# Searching films that contain iodine for a wanted electron affinity

Question: which of the 11 films that contain iodine reaches an electron affinity of 1.20 eV, within 0.10 eV? It is answered by calculating one candidate at a time with SCAN in VASP. The crystal structures were relaxed beforehand with another method, PBEsol.

Given data: the band gap of every candidate, taken from earlier calculations.

```
candidate        crystal structure                   film  band gap (eV)
Mg2AsI(11-20)                 P3m1                  6.2 Å          1.193
CsI(110)                 rock salt                 10.8 Å          4.186
InI(001)                      Cmcm                 14.1 Å          1.855
CsI3(010)                     Pnma                 17.0 Å          2.059
Cs2ZrI6(111)                 Fm-3m                  6.7 Å          2.318
KI(001)                  rock salt                  7.0 Å          4.774
Mg3H2I2Cl2(100)                  –  7 Å, I at the surface          2.867
LiIO3(10-10)                  P6_3                  9.4 Å          4.230
Na4H2ICl(11-20)                  –  7 Å, I at the surface          3.882
KIO3(010)                   P2_1/m                 12.7 Å          3.735
Cd2P3I(001)                   C2/c                  7.4 Å          0.339
```

To choose the next candidate, use the trend seen earlier for films that contain iodine: those with a larger band gap mostly have a smaller electron affinity. The search begins with LiIO3(10-10), which gives 2.57 eV. That is too high, so a crystal with a larger band gap comes next: KI(001), with a band gap of 4.774 eV. It gives 1.27 eV. Here the crystal meets the target of 1.20 eV, and no further candidates need checking.